Setting the density of NaBrO3 (P2_13) by variation of share of Br replaced by I

Calculations (PBEsol, VASP 6.6.1) are used to find at which share of Br replaced by I the density of NaBrO3 (P2_13) equals 3.598 g/cm³, to within 0.040 g/cm³. Only the settings 0, 25, 50, 75 and 100 % are available for calculation.

A first run at 50 % gives 3.788 g/cm³. This is too high. The direction is not known from one run, so a second run is made at 100 %. It gives 4.218 g/cm³.

A straight line through the last two runs reaches the target at about 28 %. The nearest available setting, 25 %, gives 3.578 g/cm³. This meets the target of 3.598 g/cm³ within the tolerance. No further runs were made.